### Selection of crystals that contain hafnium by density

Which of 8 crystals that contain hafnium has a density of 6.58 g/cm³, within 0.20 g/cm³? The density is calculated for one candidate at a time with RPBE in SIESTA. The table below gives the known mean atomic mass of every candidate.

| candidate | mean atomic mass (u) |
|---|---|
| HfO2 (P4_2/mnm) | 70.2 |
| KYHf2O6 (Amm2) | 58.1 |
| HfTiWN3 (P3m1) | 75.4 |
| HfO2 (P4_2/nmc) | 70.2 |
| BaSrHf2O6 (P4/mmm) | 67.8 |
| HfCu (CsCl type) | 121.0 |
| HfNbCo4Si4 (Cmmm) | 61.9 |
| BaHfSO2 (P4/mmm) | 76.0 |

Earlier results for crystals that contain hafnium show that a higher mean atomic mass mostly goes with a higher density. This guides the choice of candidates.

The search starts with HfTiWN3. The result is 11.66 g/cm³. Above the target. The search turns to KYHf2O6, whose mean atomic mass is 58.1 u, a lower value. Its result is 6.69 g/cm³. This crystal is the match. The search took two runs.